Among 17 crystals that contain germanium, one with a density of 5.632 g/cm³ is sought, within 0.300 g/cm³. The candidates are calculated one by one with MS2 in GPAW 26.7.0. The table below gives the known mean atomic mass of every candidate.

| candidate | structure | mean atomic mass (u) |
|---|---|---|
| LuAuGe | P6_3mc | 148.19 |
| CrCo2Ge | Heusler | 60.62 |
| RuGe | CsCl type | 86.85 |
| Ge3C | P-4m2 | 57.48 |
| SrGeO3 | cubic perovskite | 41.65 |
| Ge4TeSe3 | R3m | 81.88 |
| LiCd2Ge | F-43m | 76.10 |
| GeO2 | P3_221 | 34.88 |
| SiGe5 | P3m1 | 65.21 |
| SiGe | Pmma | 50.36 |
| MgGeSbAs | I2_12_12_1 | 73.40 |
| ScAuGe | half-Heusler | 104.85 |
| ZrGeO4 | P-4m2 | 37.98 |
| Mn3Ge | Cu3Au type | 59.36 |
| Ni2Pt2Si3Ge | Pm | 83.05 |
| Ca6SiGeO2 | Fm-3m | 37.32 |
| Si7Ge8C | Cm | 49.35 |

Candidates are chosen with one trend in mind. In earlier results for crystals that contain germanium, those with a higher mean atomic mass mostly show a higher density.

The first crystal tried is ScAuGe, with a density of 8.702 g/cm³.

This is too high. So a crystal with a lower mean atomic mass is next: MgGeSbAs, with 73.40 u. It gives 4.396 g/cm³.

The linear estimate for the mean atomic mass is about 82.43 u. Of the remaining crystals, Ge4TeSe3 is closest, at 81.88 u. The value is 5.860 g/cm³.

This matches the target of 5.632 g/cm³ within the tolerance. The search ends with this crystal.